The task is to find, among 15 nitrogen-doped crystals, a crystal with a substitution energy of 1.23 eV, to within 0.20 eV, calculating one candidate at a time with MACE-MPA-0 in MACE. From earlier calculations we already know the change in volume per atom of each candidate, which is listed here:

```
candidate   crystal structure                                                              defect  change in volume (%)
TiNbInC                 P-6m2                                           N-doped, cell of 32 atoms                  -0.6
Zr2HfTiO8               I-42m                                           N-doped, cell of 24 atoms                   1.1
In2Ni3Se2                R-3m                                           N-doped, cell of 28 atoms                  -2.9
Si4Ge3C                 P-43m                                           N-doped, cell of 32 atoms                  -4.5
CdGeP2                  I-42d                                           N-doped, cell of 32 atoms                  -3.2
Ta2GaC               P6_3/mmc                                           N-doped, cell of 32 atoms                  -0.4
Zr3TaAl2C2               P3m1                                           N-doped, cell of 32 atoms                  -0.8
Si7C                    P-43m                                           N-doped, cell of 32 atoms                  -1.9
InP                 rock salt                                           N-doped, cell of 32 atoms                  -1.2
SnO2                 P4_2/mnm  N-doped, −0.8% biaxial strain in the (001) plane, cell of 24 atoms                   0.2
Sn2TeS3                  Ima2                                           N-doped, cell of 24 atoms                  -4.1
AgSbS                    Pnma                                           N-doped, cell of 24 atoms                  -3.0
SiO2                       P1                                           N-doped, cell of 24 atoms                   0.1
MgZn5O6                  P3m1                                           N-doped, cell of 48 atoms                   0.3
Sr2Cu3O5                 Cmmm                                           N-doped, cell of 40 atoms                   0.1
```

For nitrogen-doped crystals, earlier results show that the change in volume per atom and the substitution energy mostly rise together, with a larger change in volume per atom going along with a higher substitution energy, and that guides the search.

Our first pick is N-doped SnO2. It comes out at 4.42 eV. The result is too high, so a crystal with a smaller change in volume per atom comes next: N-doped Si7C, with a change in volume per atom of -1.9 %. It gives -0.74 eV. Drawing a straight line through the last two points, the target should sit near a change in volume per atom of -1.1 %. The closest remaining candidate is N-doped InP, at -1.2 %, which gives 1.17 eV. So the search stops here, since this crystal is the one we were after, found after three runs.